Search over pressure for a target density in PbClF (P4/nmm)

Search log for PbClF (P4/nmm): which pressure gives a density of 7.12 g/cm³, with a tolerance of 0.02 g/cm³? Each point is a PBEsol calculation in CP2K. Only 0, 1, 2 and 4 GPa are available as settings for the runs.

First run at 0 GPa: 7.01 g/cm³.

With the value too low and the fact that pressure raises the density, 1 GPa is the next setting to run. It yields 7.13 g/cm³.

Close enough to 7.12 g/cm³. Done after two runs.

By interpolation, the setting for exactly 7.12 g/cm³ is about 0.92 GPa.